Choosing the biaxial strain in the (110) plane for a target volume per atom in RbLaTa2O7 (P4/mmm)

For RbLaTa2O7 (P4/mmm), we search for the biaxial strain in the (110) plane that gives a volume per atom of 15.465 Å³, with a tolerance of 0.030 Å³. The calculations use PBEsol in VASP. Runs can only be done at the following settings: 0, +1, +2 and +3 %.

The first run, at 0 %, gives 15.249 Å³. It helps to remember that stretching a crystal usually gives it more volume. Our value is too low, so +2 % is the next setting on the right side, and it gives 15.686 Å³. A linear estimate from the last two runs points to about +1.0 %. We take +1 %, the closest available setting, and get 15.464 Å³. That falls within the tolerance, so the search is finished.